We want to find, among 11 crystals that contain bismuth, one with a longitudinal speed of sound of 2.541 km/s give or take 0.060 km/s. Each candidate is calculated in turn using UPET 0.3.1 with PET-OMAD-S. Each candidate's mean nearest-neighbour distance is known from previous calculations and is listed below.

| candidate | mean nearest-neighbour distance (Å) |
|---|---|
| In2BBi2P (I-4m2) | 2.50 |
| Sc3BiN4 (C2/m) | 2.21 |
| PtBi2 (Pa-3) | 2.78 |
| LiBiSe2 (R-3m) | 2.83 |
| NaBiSe2 (R-3m) | 2.96 |
| Tl2Bi2Te3Se (Cm) | 3.09 |
| Sc2BiSb (P4/mmm) | 2.93 |
| Al2InBiAs2 (P3m1) | 2.56 |
| GaInBiAs (Pmm2) | 2.61 |
| CsMgBi (P4/nmm) | 3.28 |
| Ag6BiPS6 (R3) | 2.39 |

The search draws on a trend seen in earlier results for crystals that contain bismuth: a larger mean nearest-neighbour distance mostly comes with a lower longitudinal speed of sound. For GaInBiAs, the first candidate, we get 3.269 km/s. We need to come down, so we try PtBi2, whose mean nearest-neighbour distance of 2.78 Å is larger. The calculation gives 3.045 km/s. Going by a straight line through the last two points, the target should sit at a mean nearest-neighbour distance of about 3.16 Å. The best match still available is Tl2Bi2Te3Se, with 3.09 Å. Its result is 2.543 km/s. This is the crystal we were looking for, and the search ends here.